The question here is which of 13 crystals of four elements has a shear modulus of 28.5 GPa, within 5.0 GPa. The shear modulus is calculated one candidate at a time with PBEsol in the unnamed code.

The formation energy of each candidate is already known from earlier calculations and is listed in the table below.

```
candidate           formation energy (eV/atom)
Ga4SiGeS2 (I-4)                         -0.289
Ta2Nb3CN4 (I4/mmm)                      -1.032
TaNbRuC (P-6m2)                         -0.411
Ti2Co3Pt2Ir (C2/m)                      -0.547
LiCdAuSn (F-43m)                        -0.295
Lu2AlGaO6 (R3)                          -2.926
CdCu2SiSe4 (Ama2)                       -0.256
AlGa2In3As6 (P31m)                      -0.240
Y2GaInO6 (R3)                           -2.640
Sr4MnPdO6 (C2/m)                        -2.301
ZrTaVSi6 (P2)                           -0.573
LiInW2O6 (Fm-3m)                        -1.855
In2CuAsSe2 (I-4m2)                      -0.324
```

Among crystals of four elements, the shear modulus has mostly been found to decrease as the formation energy becomes higher in earlier results, so this helped decide which candidate to try next. The first candidate is LiInW2O6, and its shear modulus comes out as 95.4 GPa. This is too high, so the next candidate has a higher formation energy: TaNbRuC, with -0.411 eV/atom. It gives 98.6 GPa. Here the rule of thumb fails, because the result for TaNbRuC moved away from the target. The formation energy alone does not decide the outcome, so the search continues. Since the result is above the target, a crystal with a higher formation energy is chosen next. This is AlGa2In3As6, whose formation energy is -0.240 eV/atom, and it gives 31.2 GPa. Since this lies within the tolerance, this crystal is the one being searched for.